### Matching a prescribed minimum direct gap within a set of crystals that contain magnesium

Which of 14 crystals that contain magnesium has a minimum direct gap of 1.033 eV, within 0.100 eV? We calculate minimum direct gap for one candidate at a time, at the PBEsol level with GPAW.

Earlier calculations give the volume per atom of each candidate, as listed below.

| candidate | structure | volume per atom (Å³) |
|---|---|---|
| Mg2AsCl | P3m1 | 22.83 |
| NaMgHBr2 | Pmmm | 20.77 |
| Na2MgSnSe3S | Cm | 28.57 |
| MgSnO3 | cubic perovskite | 12.62 |
| MgHgS2 | R3m | 24.02 |
| MgZnO2 | Pmm2 | 11.87 |
| MgHg2Te3 | I-4m2 | 34.11 |
| MgCuAgSiS4 | I-4 | 19.68 |
| Mg2CdHgTe4 | Cm | 33.73 |
| Mg2Cd2SeS3 | P3m1 | 24.45 |
| Mg2C3 | Pnnm | 12.49 |
| Mg4Cl5F3 | P-43m | 16.81 |
| MgZn3O4 | P-4m2 | 11.82 |
| MgHgHF3 | Cmcm | 13.27 |

Guided by earlier results for crystals that contain magnesium, in which a larger volume per atom mostly accompanies a smaller minimum direct gap, the search picks candidates accordingly.

We begin with Na2MgSnSe3S, obtaining 1.143 eV. Next is Mg2CdHgTe4, whose volume per atom of 33.73 Å³ is larger. Its result is 1.012 eV. Matching the target of 1.033 eV, this crystal is the one sought, found after two runs.